Task: among 11 crystals that contain selenium, find one with a longitudinal speed of sound of 3.50 km/s ± 0.07 km/s. Candidates are calculated one by one with rev-vdW-DF2 in VASP.

The table below lists the volume per atom for each candidate, as obtained in earlier calculations.

```
candidate  structure  volume per atom (Å³)
CdSe       NiAs type                  23.5
Ge2TeSe       P4/mmm                  24.7
GeSe       NiAs type                  22.9
Cd2TeSe       P4/mmm                  25.7
TiSe2           Pa-3                  20.8
Ge2SeS        P4/mmm                  21.2
Sn3Te2Se       P-3m1                  30.6
PbSe       NiAs type                  29.7
SnSe       NiAs type                  27.7
Pb2TeSe       P4/mmm                  32.1
CsLiSe        P4/nmm                  28.6
```

Earlier results for crystals that contain selenium show that those with a larger volume per atom mostly have a lower longitudinal speed of sound. This trend, which holds for crystals that contain selenium, was used to guide the choice. Starting with Cd2TeSe, a longitudinal speed of sound of 3.60 km/s is obtained. Above target, hence a candidate with a larger volume per atom: CsLiSe (volume per atom 28.6 Å³) gives 3.04 km/s. The value falls short of the target. A smaller volume per atom is chosen, that of SnSe (27.7 Å³), giving 3.54 km/s. With this result the search ends, since this crystal is the one being looked for.